At which strain along [001] under uniaxial stress does the band gap of HfSi5N8 (I-4) come to 3.359 eV, within 0.005 eV? This is determined here by calculations with PBEsol, carried out in VASP. Runs can be performed at -1.6, -0.8, 0, +0.8 and +1.6 %, and at no settings in between.

A first calculation at -0.8 % returns 3.370 eV. The first value lies above the target, but with only one point the direction is unclear. A second run at -1.6 % gives 3.374 eV. A linear estimate from the last two results places the target near +1.40 %, so the next run is at +1.6 %, the closest available setting. It yields 3.288 eV. The target falls between the values obtained at -0.8 % and +1.6 %. A run at +0.8 %, which lies between them, gives 3.318 eV. A straight line through the last two runs reaches the target at about -0.29 %. The nearest available setting is 0 %, which gives 3.344 eV. Both neighbouring settings, -0.8 % and 0 %, miss the tolerance, although the target of 3.359 eV lies between their results. The search therefore reports -0.8 % as the closest, with 3.370 eV. Interpolating linearly between the two results gives an estimate of about -0.46 %.